The task is to find, among 10 crystals that contain chlorine, one whose volume per atom is 40.2 Å³ to within 0.9 Å³. Each candidate is calculated separately with PBE in SIESTA.

Below, each candidate is listed with its mean atomic mass, which is known beforehand.

```
candidate,structure,mean atomic mass (u)
MnTl2CoCl6,P-3m1,73.5
Rb2BrClO6,Cm,38.2
Cs5ICl4,P4/mmm,93.3
Cs2Sr2Br3Cl3,P-4m2,78.7
In2PCl,Pmn2_1,74.0
Cs2SnPbICl5,Pmmm,89.6
LiFeCl4,Cmmm,34.1
K2TeCl6,Fm-3m,46.5
Li3ClO,Pm-3m,14.5
Al2PCl,Pmn2_1,30.1
```

Among crystals that contain chlorine, a higher mean atomic mass mostly goes with a larger volume per atom, according to earlier results. We use this to choose the next candidate.

The first candidate is Al2PCl, with a volume per atom of 26.2 Å³. The value falls short of the target, which points to a crystal with a higher mean atomic mass. MnTl2CoCl6 has 73.5 u, and its calculation gives 26.0 Å³. For MnTl2CoCl6, the value went the wrong way, contrary to the rule of thumb. The mean atomic mass clearly does not decide everything, and we go on. Since the value is too low, we choose Cs5ICl4, whose mean atomic mass is higher, at 93.3 u. Its result is 44.6 Å³. A linear estimate based on the last two results points to a mean atomic mass of about 88.6 u. We take Cs2SnPbICl5, whose mean atomic mass of 89.6 u is closest among those left, and get 39.7 Å³. No further crystals need to be checked, since this one is within the tolerance of the target.